# The mean nearest-neighbour distance of ZrSi2SnO8 (Immm) as a function of the biaxial strain in the (001) plane

At which biaxial strain in the (001) plane does the mean nearest-neighbour distance of ZrSi2SnO8 (Immm) reach 1.8277 Å, within 0.0040 Å? We answer this with PBEsol calculations in SIESTA 5.4.2. The choice is restricted to the settings -4.5, -3, -1.5 and 0 %, since runs are possible at these values only.

The search begins at 0 %, with a result of 1.8520 Å. So far the value is too high. Since stretching a crystal usually moves its atoms apart, the next run moves to the side that this points to, with −1.5 %, and gives 1.8276 Å. Since this lies within the tolerance, no further runs are needed. Interpolated between the runs, the exact target of 1.8277 Å falls at approximately −1.49 %.